## Data on LaFeO3 (R-3c): density versus strain along [11-20] under uniaxial stress

The aim here is to find the strain along [11-20] under uniaxial stress at which the density of LaFeO3 (R-3c) reaches 6.63 g/cm³ within 0.01 g/cm³, using r2SCAN calculations in the unnamed code. Runs are available at -2, -1, 0, +1 and +2 % and at no other settings, which means the setting in question can only be one of these.

At 0 %, the first value obtained is 6.60 g/cm³. It is known that stretching a crystal usually lowers its density. With the current value too low, this pointed the search toward -2 %, and the run there gave 6.66 g/cm³. From a straight line through the last two runs, the target should be reached at about -1.0 %. The next run is therefore made at -1 %, the nearest setting available, and gives 6.63 g/cm³. The result is within the tolerance of the target, which concludes the search.